In this exercise, we look for the pressure at which AlIn4P5 (Imm2) has a lattice parameter a of 4.14 Å, to within 0.01 Å. The calculations use PBE in GPAW. The settings you can choose from are 0, 2, 4, 6 and 8 GPa, and nothing in between can be run.

The calculation at 6 GPa comes out at 4.03 Å. So far the value is too low. Since pressure usually shortens the lattice parameters, the next run uses 2 GPa, which gives 4.10 Å. Fitting a straight line through the last two runs gives about -0.3 GPa for the target. The next run is therefore at 0 GPa, the nearest available setting, and gives 4.14 Å. The result is within the tolerance, and the search is finished after three runs.